**The ionisation energy across films with (111) faces: locating a target value**

Which of 11 films with (111) faces has an ionisation energy of 5.004 eV (tolerance 0.200 eV)? Candidates are evaluated sequentially with r2SCAN in GPAW. From earlier calculations, the candidates have the following band gaps:

| candidate | crystal structure | film | band gap (eV) |
|---|---|---|---|
| Ag2O(111) | Pn-3m | 8.1 Å | 0.722 |
| K2S(111) | antifluorite | 17.2 Å | 2.580 |
| Mg2Si(111) | antifluorite | 14.6 Å | 0.718 |
| CaF2(111) | fluorite | 12.6 Å | 7.600 |
| Rb2SnBr6(111) | Fm-3m | 18.4 Å | 1.831 |
| Cs2PtI6(111) | Fm-3m | 19.5 Å | 0.874 |
| Cs2TeCl6(111) | Fm-3m | 12.1 Å | 2.968 |
| Mg2Ge(111) | antifluorite | 7.3 Å | 1.008 |
| K2Te(111) | antifluorite | 9.5 Å | 2.569 |
| SrF2(111) | fluorite | 13.2 Å | 7.224 |
| Si(111) | diamond | 9.4 Å, H-capped | 1.342 |

The selection is guided by earlier results for films with (111) faces: in these, band gap and ionisation energy mostly increase together.

1. Initial candidate: Rb2SnBr6(111), with 6.630 eV.
2. This is above the target, so the next candidate has a smaller band gap: Mg2Si(111), with a band gap of 0.718 eV. It gives 3.340 eV.
3. Linear estimate: band gap of about 1.281 eV. Among the remaining candidates, Si(111) (1.342 eV) is nearest and yields 4.948 eV.

This crystal meets the criterion. The search ends after three runs.